Finding the biaxial strain in the (0001) plane that gives Zn2TeS (P3m1) a chosen longitudinal speed of sound

Using PBEsol in Quantum ESPRESSO, we look for the biaxial strain in the (0001) plane that brings the longitudinal speed of sound of Zn2TeS (P3m1) to 4.18 km/s, within 0.01 km/s. Here the calculation accepts only a few settings, namely 0, +1, +2 and +3 %.

At 0 %, our first run yields 4.32 km/s. Our first choice is the setting at one end of the range, and the result is too high. Only one side is left to search. We continue with +2 %, which gives 4.18 km/s. The result matches 4.18 km/s within the tolerance, which ends the search.